This section asks which of 11 crystals of space group P4/mmm reaches a volume per atom of 31.2 Å³, to within 1.0 Å³. Candidates are calculated one by one with PBE in the unnamed code.

Each candidate's mean atomic mass is already available. The values are given below.

```json
[
  {"candidate": "Ta3RhN4", "mean atomic mass (u)": 87.7},
  {"candidate": "Mg3S2O", "mean atomic mass (u)": 25.5},
  {"candidate": "LiGaO", "mean atomic mass (u)": 30.9},
  {"candidate": "Ga2AsN", "mean atomic mass (u)": 57.1},
  {"candidate": "PdPt2Se3", "mean atomic mass (u)": 122.2},
  {"candidate": "NaYPb4", "mean atomic mass (u)": 156.8},
  {"candidate": "CuH3", "mean atomic mass (u)": 16.6},
  {"candidate": "GaBiSe4", "mean atomic mass (u)": 99.1},
  {"candidate": "WCl", "mean atomic mass (u)": 109.6},
  {"candidate": "AgSn2SeI3", "mean atomic mass (u)": 115.0},
  {"candidate": "ZnCd2S3", "mean atomic mass (u)": 64.4}
]
```

Among crystals of space group P4/mmm, a higher mean atomic mass mostly goes with a larger volume per atom, as earlier results show. The search uses this to choose the next candidate.

The first candidate, Ta3RhN4, gives 11.2 Å³. Being below the target, this calls for a candidate with a higher mean atomic mass. NaYPb4, at 156.8 u, gives 51.1 Å³. Line through the last two results: mean atomic mass ≈ 122.3 u. Nearest candidate left is PdPt2Se3 at 122.2 u. It gives 30.6 Å³. The target was 31.2 Å³, and this result lies within the tolerance. This crystal is therefore the one that was sought.